Target: volume per atom of Ba2ZrNbO6 (P4/mmm) equal to 14.320 Å³ ± 0.040 Å³, varying the biaxial strain in the (100) plane. Method: SevenNet-0, run in SevenNet. Runs can be performed at -4.5, -3, -1.5 and 0 %, and at no other setting.

A first calculation at 0 % returns 14.922 Å³. The setting -3 % is chosen next, since the value so far is too high and stretching a crystal usually gives it more volume. The calculation at -3 % gives 14.340 Å³. The result lies within the tolerance, so the search ends here.